## Which biaxial strain in the (110) plane gives Ga2SbAs (P-4m2) the in-plane stress I want

The question here is which biaxial strain in the (110) plane gives Ga2SbAs (P-4m2) an in-plane stress of -0.56 GPa, within 0.10 GPa. I calculated it with MACE-MPA-0 in MACE 0.3.16. I have -1.6, -0.8, +0.8 and +1.6 % to choose from when setting up runs, and nothing in between.

At +0.8 % the result is 0.55 GPa. The result so far is too high. Since more stretching needs more tensile stress, I moved to -1.6 %, which gives -1.15 GPa. The linear estimate from the last two points is about -0.77 %. I ran the closest available setting, -0.8 %, and got -0.57 GPa. The target of -0.56 GPa is met within the tolerance, and the search stops.